The aim is to find, among 11 crystals that contain sulfur, one with a minimum direct gap of 1.481 eV, within 0.100 eV. Candidates are calculated one at a time with GLLB-SC in GPAW 26.7.0. The crystal structures had been relaxed with PBEsol before these calculations.

Below, the known mean atomic mass is given for each candidate.

| candidate | mean atomic mass (u) |
|---|---|
| RuSbS (P2_1/c) | 84.96 |
| Pt4TeS7 (R3m) | 94.36 |
| ZnHgSeS (P3m1) | 94.25 |
| KAg2PS4 (I-42m) | 51.76 |
| Mg3CdSe3S (R3m) | 56.79 |
| ZnS (zinc blende) | 48.72 |
| Mg2Zn2Se3S (P3m1) | 56.04 |
| CdS (rock salt) | 72.23 |
| Ga2SeS (Pmn2_1) | 62.62 |
| Zn3Hg3SeS5 (P3m1) | 86.43 |
| SiSnS4 (I-4) | 45.84 |

Earlier results for crystals that contain sulfur show that those with a higher mean atomic mass mostly have a smaller minimum direct gap, and this guides the choice.

CdS is the first candidate. Its minimum direct gap is 2.618 eV. Since the result is too high, ZnHgSeS is chosen for its higher mean atomic mass (94.25 u). It gives 1.017 eV. From a linear estimate through the last two results, the target lies near a mean atomic mass of 87.87 u. The closest remaining candidate is Zn3Hg3SeS5, at 86.43 u, giving 1.173 eV. Since the result is too low, RuSbS is chosen for its lower mean atomic mass (84.96 u). It gives 1.547 eV. This is within the tolerance of the target, so this crystal is the one sought.